Which share of Ag replaced by Pd brings Ag (fcc) to the target lattice parameter a?

This part looks for the share of Ag replaced by Pd that gives Ag (fcc) a lattice parameter a of 4.077 Å, within 0.002 Å. All runs use EAM in LAMMPS 22 Jul 2025. Calculations are only available at the following settings: 0, 3.7, 6.25 and 12.5 %.

To begin with, we calculate at 3.7 % and get 4.081 Å.
That is too high, and one run does not tell us which way to go, so we try a second run at 0 %. It gives 4.090 Å.
A straight line through the last two runs reaches the target at about 5.3 %. The nearest available setting is 6.25 %, which gives 4.076 Å.
That is within the tolerance, so the search stops here.